Which of these 10 crystals of space group Cmcm has a band gap of 0.85 eV, give or take 0.10 eV? We work through them one by one with PBEsol runs in VASP. From earlier calculations we already know the formation energy for every candidate. Here they are:

| candidate | formation energy (eV/atom) |
|---|---|
| Ta2NbC3 | -0.667 |
| ThCdSe3 | -1.240 |
| SrBi2 | -0.641 |
| Ta3As2P | -0.648 |
| Na2CrO4 | -1.984 |
| ZnAl2O4 | -2.571 |
| CsNaCl2 | -1.905 |
| GaIn2P3 | 0.021 |
| CaVO3 | -2.788 |
| AlNi | -0.452 |

For crystals of space group Cmcm, past results show formation energy and band gap mostly moving in opposite directions: a higher formation energy, a smaller band gap. That steers the search. Run 1 is Ta3As2P, and the band gap comes out as 0.00 eV. Below target. Next is ThCdSe3, with a lower formation energy (-1.240 eV/atom). Result: 0.80 eV. That settles it: this is the crystal we were looking for.